Share of S replaced by As and the lattice parameter a of MgS (wurtzite)

For MgS (wurtzite), we look for the share of S replaced by As at which the lattice parameter a equals 4.026 Å within a tolerance of 0.002 Å. The answer is found by running PBEsol calculations in VASP at several settings. The settings available for runs are 0, 2.78, 4.17 and 6.25 %, and each run uses exactly one of them.

The initial run is made at 4.17 % and gives 4.055 Å.

The value is above the target. Since one run alone does not tell in which direction to go, a second one follows at 0 %, giving 4.026 Å. This meets the target of 4.026 Å within the tolerance, and the search stopped after two runs in total.